Among 12 crystals of two elements, which one reaches a volume per atom of 11.22 Å³, within 0.90 Å³? Calculations with BLYP+D4 in VASP 6.6.1 go through them one at a time.

For every candidate, the mean atomic mass is known in advance, as the table shows.

```
candidate    structure  mean atomic mass (u)
PbSe         rock salt                   143
Bi2Se3            R-3m                   131
Mg3Sb2           P-3m1                    63
TiC          rock salt                    30
MgSi            P4/mmm                    26
MgB          CsCl type                    18
TlF          rock salt                   112
BaS          rock salt                    85
NdTe       zinc blende                   136
GaP           wurtzite                    50
HgS        zinc blende                   116
MgS          rock salt                    28
```

For crystals of two elements, earlier data suggest the mean atomic mass and the volume per atom mostly rise together: a higher mean atomic mass usually means a larger volume per atom. This steers the search. The first candidate is Mg3Sb2, with a volume per atom of 25.71 Å³. That is too high, so a crystal with a lower mean atomic mass is next: MgB, whose mean atomic mass is 18 u. It gives 11.66 Å³. That matches 11.22 Å³ closely enough, so this crystal is the one.